At which pressure does the mean nearest-neighbour distance of Zr2Hf2SeS7 (Cm) reach 2.5196 Å, within 0.0040 Å? I ran HSE06 calculations in VASP to find out. Calculations were possible at 0, 2, 4 and 8 GPa, and at no other settings.

First run at 0 GPa: 2.5532 Å. The value so far is too high. Since pressure usually brings the atoms closer together, the next run goes to 4 GPa, which gives 2.5286 Å. The last step went the right way but not far enough, so next is 8 GPa, further on. It gives 2.5088 Å. Neither 4 GPa nor 8 GPa gets within the tolerance, although the target of 2.5196 Å lies between their results and the two settings are neighbours. Closest result: 2.5286 Å, from 4 GPa. By linear interpolation the target corresponds to about 5.8 GPa.